Sc2TaNbSe6 (R3): the biaxial strain in the (0001) plane needed for a target density

Calculations with PBE in VASP determine at which biaxial strain in the (0001) plane the density of Sc2TaNbSe6 (R3) reaches 6.16 g/cm³, to within 0.01 g/cm³. Calculations are available only at 0, +1, +2 and +3 %.

Starting at +3 %, the value is 5.95 g/cm³. The current value is too low, and stretching a crystal usually lowers its density. This points to +2 % as the next setting. It gives 6.02 g/cm³. The linear estimate from the last two runs is about 0.0 %. The closest setting available is 0 %, which gives 6.16 g/cm³. This is within the tolerance, so the search ends.